Target maximum zone-centre phonon frequency without LO shift: a search among crystals that contain sodium

This workflow searches 15 crystals that contain sodium for a maximum zone-centre phonon frequency without LO shift of 241 cm⁻¹, accepting results within 30 cm⁻¹. Each candidate is calculated in turn with SevenNet-0 in SevenNet.

Earlier calculations give the following values of volume per atom for the candidates.

| candidate | structure | volume per atom (Å³) |
|---|---|---|
| NaFeSn | P6_3/mmc | 20.16 |
| NaTi2BiO6 | I-42m | 11.67 |
| Na3BrCl2 | I4/mmm | 24.57 |
| NaLaZr2O6 | Imm2 | 13.94 |
| NaN3 | R-3m | 15.25 |
| NaAlPt3 | P6/mmm | 17.51 |
| Na5In3O4 | I4/mmm | 17.79 |
| Na2CdFeAs2 | P-4m2 | 21.67 |
| NaAgO | half-Heusler | 15.45 |
| NaAgO | P4/mmm | 16.26 |
| Na2CaSiO4 | I-42m | 13.03 |
| KNaBi2O6 | R3 | 16.57 |
| K5NaTe3 | P-62m | 43.70 |
| NaAg4P2 | R-3m | 19.36 |
| NaLaRu2O6 | I-42m | 12.01 |

In earlier results for crystals that contain sodium, crystals whose volume per atom is larger mostly have a maximum zone-centre phonon frequency without LO shift that is lower. This trend steers the search. The calculation for NaLaRu2O6, the first candidate, yields a maximum zone-centre phonon frequency without LO shift of 552 cm⁻¹. Too high. The next choice is KNaBi2O6, whose volume per atom of 16.57 Å³ is larger, and it yields 537 cm⁻¹. As the value exceeds the target, a crystal with a larger volume per atom is chosen next. This is Na2CdFeAs2, at 21.67 Å³, and the result is 175 cm⁻¹. From the last two results, a linear estimate places the target at about 20.74 Å³ in volume per atom. Among those left, NaFeSn is nearest, with 20.16 Å³, and returns 261 cm⁻¹. The value is close enough to 241 cm⁻¹, so this is the crystal required.